## Selecting from crystals of three elements a crystal with a required effective hole mass

Which of 13 crystals of three elements has an effective hole mass of 0.332 mₑ, within 0.080 mₑ? To find out, the effective hole mass was calculated for one candidate after another with r2SCAN in VASP.

The table below lists the band gap of each candidate, taken from earlier calculations.

```
candidate         band gap (eV)
CsCd4P3 (P4/mmm)          0.772
ZrHf3O8 (P2/m)            4.279
Sr2ICl3 (P-6m2)           3.496
Cd4HgSe5 (Imm2)           0.619
IrSnSe (P2_1/c)           0.558
AlGa3O6 (R3)              4.137
Y3Ga4N7 (C2/m)            2.000
CdHgS2 (P-4m2)            0.607
Mg5Te4S (R3m)             2.467
In5AsP4 (I-4m2)           0.815
Cs2SnAs2 (Ibam)           1.256
Li2SeO4 (Cmcm)            4.370
ScAlN2 (Pca2_1)           2.126
```

Among crystals of three elements, previous results show that the effective hole mass is mostly larger where the band gap is larger, so the choice was guided by the band gap.

The calculation for ScAlN2, the first candidate, gives 0.751 mₑ. The value is above the target, so the next candidate has a smaller band gap. This is Cs2SnAs2 (1.256 eV), which gives 0.994 mₑ. Cs2SnAs2 gives a result further from the target, which goes against the rule of thumb and shows that the band gap is not all that counts. The search continues below. Since the result is too high, I moved to IrSnSe, whose band gap is smaller at 0.558 eV, and this gives 0.345 mₑ. The result is within the tolerance of the target, which means this is the crystal being looked for. The search took three runs.